### Search among crystals of space group R3 that contain oxygen for a target minimum optical phonon frequency

One candidate at a time, the minimum optical phonon frequency of 14 crystals of space group R3 that contain oxygen is calculated with PET-OMat-S in UPET 0.3.1 until one comes to 101 cm⁻¹, within 4 cm⁻¹.

Previously calculated bulk modulus for each candidate:

| candidate | bulk modulus (GPa) |
|---|---|
| AlFe2SbO6 | 171.84 |
| VAl2BiO6 | 164.09 |
| LaAlFe2O6 | 155.46 |
| LiNbMoO6 | 60.56 |
| CrCuSn2O6 | 147.08 |
| Ti2MnSnO6 | 116.31 |
| AlFe3O6 | 196.76 |
| MgTi2CoO6 | 164.03 |
| HfTi2MnO6 | 172.21 |
| SrFeSnAsO6 | 77.90 |
| ScAlFe2O6 | 188.57 |
| LaTi2SbO6 | 101.77 |
| ScFe2RuO6 | 187.20 |
| LaAl2BiO6 | 155.88 |

For crystals of space group R3 that contain oxygen, previous results link a higher bulk modulus to a higher minimum optical phonon frequency in most cases, which informs the next choice.

For ScFe2RuO6, the first candidate, the minimum optical phonon frequency comes out as 172 cm⁻¹.

This is too high, so the next candidate has a lower bulk modulus: Ti2MnSnO6, with 116.31 GPa. It gives 87 cm⁻¹.

To bring the value up, LaAlFe2O6 is taken next, with a higher bulk modulus of 155.46 GPa. It gives 101 cm⁻¹.

The target value 101 cm⁻¹ is met by this crystal, and the search stops.